Among 8 point defects in crystals that contain sulfur, I looked for one with a change in volume per atom of -2.1 %, within 0.2 %, calculating the change in volume per atom with HSE06+D3 in VASP for one candidate at a time.

For each candidate, the distance to the site's neighbours has been calculated previously and is given in the following table.

| candidate | crystal structure | defect | mean distance to neighbours (Å) |
|---|---|---|---|
| HgS | P3_221 | 8.33% Cd | 2.49 |
| GaS | R-3m | 25% Al | 2.35 |
| Bi2Te2S | R-3m | Si-doped, cell of 35 atoms | 2.97 |
| P2S7 | P-1 | Cl-doped, cell of 36 atoms | 2.62 |
| Sb2AsS2 | C2/m | Mn-doped, cell of 30 atoms | 2.55 |
| SiS2 | Ibam | Bi-doped, cell of 48 atoms | 2.63 |
| SnS2 | P6_3mc | 25% Se | 2.51 |
| Sb2S3 | Pnma | Se-doped, cell of 40 atoms | 2.65 |

The search was guided by a trend seen in earlier results for point defects in crystals that contain sulfur, namely that a larger distance to the site's neighbours mostly comes with a larger change in volume per atom. Starting with Cl-doped P2S7, I obtained a change in volume per atom of 3.2 %. As the value was too high, I moved to HgS with 8.33% Cd, whose distance to the site's neighbours of 2.49 Å is smaller. It gave -2.7 %. Joining the last two results by a straight line suggests a distance to the site's neighbours of about 2.50 Å. I took SnS2 with 25% Se (2.51 Å), the nearest of those left, and obtained -1.6 %. I regret that the search ended without finding a crystal that meets the requirement. By the rule that guided it and by the results obtained, the distance to the site's neighbours of the wanted crystal should fall between 2.49 Å and 2.51 Å. No untried candidate lies in that interval. Of all the crystals computed, SnS2 with 25% Se came closest, with -1.6 %.